### Among films with (110) faces, a crystal with the wanted electron affinity

The electron affinity of 13 films with (110) faces is calculated one by one with PBE in Quantum ESPRESSO 7.5 until one comes within 0.10 eV of 5.27 eV. The table below collects the band gap of the candidates, as found in earlier calculations.

| candidate | crystal structure | film | band gap (eV) |
|---|---|---|---|
| Al2InN3(110) | Cmc2_1 | 14.7 Å | 1.639 |
| Al3PN2(110) | Cmc2_1 | 10.1 Å | 2.196 |
| LiBO2(110) | I-42d | 8.9 Å | 5.491 |
| ZnHgO2(110) | Cmmm | 6.1 Å | 0.174 |
| GaAs(110) | zinc blende | 10.2 Å | 0.848 |
| CsTlICl(110) | P4mm | 14.1 Å | 3.041 |
| Sn4PbTe5(110) | I4/mmm | 9.7 Å | 0.395 |
| Y2Si2O7(110) | C2/m | 16.3 Å | 4.274 |
| AlCuSe2(110) | I-42d | 8.0 Å | 1.429 |
| TiO2(110) | rutile | 9.9 Å | 1.374 |
| AlInSbAs(110) | P222_1 | 4.4 Å | 1.279 |
| BaSrCl2F2(110) | Imma | 4.3 Å | 5.511 |
| ZnSe(110) | zinc blende | 6.1 Å | 1.906 |

Since earlier results for films with (110) faces show that those with a larger band gap mostly have a smaller electron affinity, the band gap of each candidate offered a guide to where its electron affinity would lie.

For the first candidate, Al3PN2(110), the calculated electron affinity is 3.43 eV. With the value too low, a candidate with a smaller band gap follows. Sn4PbTe5(110), whose band gap is 0.395 eV, gives 3.85 eV. The result is too low. Turning to a smaller band gap, the next candidate is ZnHgO2(110) (0.174 eV), which gives 5.31 eV. The crystal therefore meets the condition, and no further candidates need to be checked.